Reaching a target transverse strain for NiO (R-3m) by adjusting the strain along [1-100] under uniaxial stress

Which strain along [1-100] under uniaxial stress gives NiO (R-3m) a transverse strain of 0.68 %? We accept any result within 0.06 %. To find out, we run r2SCAN calculations in the unnamed plane-wave code. Only the following settings can be chosen for a run: -2, -1, +1 and +2 %.

The first run is at +1 %. It gives -0.32 %.

The current value is too low. Here the physics helps, since a crystal that is stretched in one direction usually shrinks across it. The next setting is therefore -1 %. It gives 0.32 %.

A linear estimate from the last two runs points to about -2.1 %. We cannot use that exact value. The closest setting is -2 %, and it gives 0.65 %.

This result is within the tolerance. No more runs are needed.